My target is a mean nearest-neighbour distance of 2.79 Å for Ge4Te3Se (C2/m), with a tolerance of 0.01 Å. I vary the pressure and calculate each setting with r2SCAN in GPAW. I have set up calculations at 0, 2, 4 and 8 GPa only. Settings between these values are not possible.

I started at 4 GPa, which gives 2.84 Å. The value so far was too high. Since pressure usually brings the atoms closer together, I moved to 8 GPa, on the side this points to, and obtained 2.79 Å. This is within the tolerance, so I stopped the search after two runs.